Solution: tuning the volume per atom of CaSi2 (R-3m) through the strain along [11-20] under uniaxial stress

I search for the strain along [11-20] under uniaxial stress at which the volume per atom of CaSi2 (R-3m) comes to 22.124 Å³, accepting a deviation of 0.030 Å³. Each run is a PBEsol calculation in Quantum ESPRESSO. Runs are only possible at -2.4, -1.2, 0, +1.2 and +2.4 %.

The first run, at 0 %, gives 21.862 Å³. +2.4 % is the next setting I try, because the value is too low and stretching a crystal usually gives it more volume. It yields 22.137 Å³. The result lies within the tolerance, and I end the search.